## Choice of share of Sr replaced by Li for a target mean nearest-neighbour distance in Sr (bcc)

The share of Sr replaced by Li at which the mean nearest-neighbour distance of Sr (bcc) equals 3.37 Å, to within 0.05 Å, is found by calculations in UPET with PET-OMAD-S. Admissible settings: 0, 25, 50, 75 and 100 %. No intermediate values can be computed.

First run: 25 %, result 3.88 Å. Too high, direction unknown. Second run at 0 %: 4.05 Å. A straight line through the last two runs reaches the target at about 100 %. The nearest available setting is 100 %, which gives 2.97 Å.

Since the target falls between the values at 25 % and 100 %, the run at 75 % comes next. The result is 3.36 Å. The result lies within the tolerance, and the search stops here, after four runs. Interpolation between the runs gives about 74.0 % for exactly 3.37 Å.